How to find the share of Zr replaced by Pd that gives ZrCu (CsCl type) a wanted volume per atom

Our question is simple to state: what share of Zr replaced by Pd brings the volume per atom of ZrCu (CsCl type) to 15.64 Å³, to within 0.10 Å³? Calculations with EAM in LAMMPS will tell us. Runs are available at 0, 25, 50, 75 and 100 % and at no other settings.

A first calculation at 100 % yields 13.65 Å³. The value from the first run, made at the end of the range, is too low. The remaining settings all lie on one side, so 75 % comes next. It yields 14.26 Å³. A straight line through the last two runs reaches the target at about 18 %. The nearest available setting is 25 %, which gives 15.63 Å³. That is within the tolerance, and no further runs are needed.